We calculate the ionisation energy of 9 films with (001) faces that contain antimony one by one with PBEsol in the unnamed plane-wave code until one reaches 5.169 eV within 0.090 eV. The following table collects the band gap of the candidates from earlier calculations.

<table>
<tr><th>candidate</th><th>crystal structure</th><th>film</th><th>band gap (eV)</th></tr>
<tr><td>Rh4SbAs3Te4(001)</td><td>–</td><td>12 Å, Sb at the surface</td><td>0.2</td></tr>
<tr><td>ZnSb(001)</td><td>Pbca</td><td>4.0 Å</td><td>0.8</td></tr>
<tr><td>InSb(001)</td><td>Pa-3</td><td>4.0 Å</td><td>1.4</td></tr>
<tr><td>KNa2SbS4(001)</td><td>I-42m</td><td>7.8 Å</td><td>2.4</td></tr>
<tr><td>PtSbAs(001)</td><td>P2_13</td><td>6.2 Å</td><td>0.3</td></tr>
<tr><td>NaSb(001)</td><td>P2_1/c</td><td>11.0 Å</td><td>0.8</td></tr>
<tr><td>Na3SbSe4(001)</td><td>I-43m</td><td>18.5 Å</td><td>1.0</td></tr>
<tr><td>LaSbO4(001)</td><td>Pbcn</td><td>7.7 Å</td><td>2.2</td></tr>
<tr><td>Li9Bi2Sb(001)</td><td>Immm</td><td>21.0 Å</td><td>0.6</td></tr>
</table>

The choice follows a trend from earlier results for films with (001) faces that contain antimony: where the band gap is larger, the ionisation energy is mostly higher. The first candidate is KNa2SbS4(001), and its ionisation energy comes out at 6.219 eV. To bring the value down, we take InSb(001), a crystal with a smaller band gap of 1.4 eV. The result is 5.132 eV. This is the crystal in question, and the search ends after two runs.